At which strain along [11-20] under uniaxial stress does the minimum direct gap of Mo2Te3Se (P3m1) come to 0.84 eV, within 0.01 eV? Calculations with PBE+D3(BJ) in the unnamed code are used to answer this. Calculations are available only at the following settings: -1, 0, +1 and +2 %.

The search begins at 0 %, which gives 0.91 eV. That exceeds the target, but one point alone does not indicate which way to go. A second run at +2 % gives 0.84 eV. The result agrees with the target of 0.84 eV within the tolerance, so the search stops here.